### Finding the biaxial strain in the (001) plane at which CsCdCl3 (cubic perovskite) reaches a target band gap

This search varies the biaxial strain in the (001) plane for CsCdCl3 (cubic perovskite) until its band gap comes within 0.007 eV of 3.745 eV. Each run uses PBE0@PBE in GPAW. These calculations use structures relaxed earlier with PBEsol. Runs are possible only at 0, +1, +2 and +3 %.

At 0 %, the first result is 3.886 eV. The first run uses the setting at one end of the range and gives a value that is too high. Only settings on one side remain, so +1 % comes next. It gives 3.833 eV. The linear estimate from the last two runs is about +2.7 %. We run at +3 %, the closest available setting, and get 3.748 eV. The value falls within the tolerance. No further run is needed.